The aim is to find, by calculation with PBEsol in VASP, the share of Si replaced by Ge for which the mean nearest-neighbour distance of CoPd4PtSi3 (Pm) equals 2.4301 Å within 0.0010 Å. Calculations are available at 0, 33.3, 66.7 and 100 % and at no other settings.

A first calculation is made at 0 % and returns 2.4133 Å. Since the first run sat at a limit of the range and undershot, the remaining candidates all lie on one side. Of these, 33.3 % comes next, with a result of 2.4298 Å. The target of 2.4301 Å is thereby met within the tolerance, after two runs in all.